The task is to find, among 12 films with (11-20) faces, a crystal whose ionisation energy is 5.7 eV to within 0.1 eV. I run r2SCAN calculations in the unnamed code for one candidate after another. For each candidate, the band gap is known from earlier calculations and is given here.

| candidate | crystal structure | film | band gap (eV) |
|---|---|---|---|
| Al3InN4(11-20) | P3m1 | 4.8 Å | 1.44 |
| AlGa4As5(11-20) | R3m | 6.0 Å | 0.55 |
| Zn2Cd2SeS3(11-20) | R3m | 6.0 Å | 2.29 |
| AlGaAsN(11-20) | P3m1 | 9.0 Å | 0.35 |
| MgZnSe2(11-20) | R3m | 4.1 Å | 3.30 |
| BN(11-20) | wurtzite | 5.1 Å | 4.56 |
| ScInSe2(11-20) | R3m | 3.8 Å | 2.11 |
| Mg2ZnO3(11-20) | P-3m1 | 6.0 Å | 1.87 |
| AlInBiAs(11-20) | R3m | 11.2 Å | 0.71 |
| Al2O3(11-20) | R-3c | 4.8 Å | 3.70 |
| In2S3(11-20) | R-3c | 13.1 Å | 0.84 |
| Al2Ga2InSb5(11-20) | R3m | 8.8 Å | 0.98 |

Earlier results on films with (11-20) faces link a larger band gap to a higher ionisation energy in most cases, and I rely on that when picking candidates.

I begin the search with AlInBiAs(11-20) and obtain an ionisation energy of 4.8 eV. Since the value is too low, I choose a crystal with a larger band gap, namely Zn2Cd2SeS3(11-20) at 2.29 eV. Its result is 6.1 eV. Fitting a straight line through the two latest results, I estimate a band gap of about 1.80 eV. No remaining crystal is closer than Mg2ZnO3(11-20), with 1.87 eV, which gives 5.0 eV. If I draw a straight line through the last two results, the target falls at a band gap of about 2.14 eV. The closest remaining candidate is ScInSe2(11-20), at 2.11 eV, and it yields 5.7 eV. This is the crystal I was looking for, so the search ends here.